The task is to find the pressure at which the lattice parameter a of Fe3Si (Fm-3m) reaches 5.5826 Å, within 0.0070 Å. We answer this with PET-OMat-S calculations in UPET 0.3.1. The available settings are 0, 5, 10 and 20 GPa. Nothing in between can be computed.

The first setting is 10 GPa, which gives 5.4965 Å. We know that pressure usually shortens the lattice parameters. With the current value too low, that points towards 5 GPa, and the run there gives 5.5343 Å. Drawing a straight line through the last two results, the target lies near -1.4 GPa. The nearest available setting, 0 GPa, gives 5.5793 Å. This value is close enough to the target, and we stop after three runs.